For HfGeO4 (Cmmm), the biaxial strain in the (001) plane is varied until the maximum zone-centre phonon frequency without LO shift equals 790 cm⁻¹ within 6 cm⁻¹. All runs use LDA in VASP 6.6.1. Runs can be performed at the following settings only: -3, -1.5, 0, +1.5 and +3 %.

At 0 %, the first result is 821 cm⁻¹. This is too high. With one run, the direction is not yet known, so a second run is made at +1.5 %, giving 792 cm⁻¹. With this, the target of 790 cm⁻¹ is matched within the tolerance. The search ends here.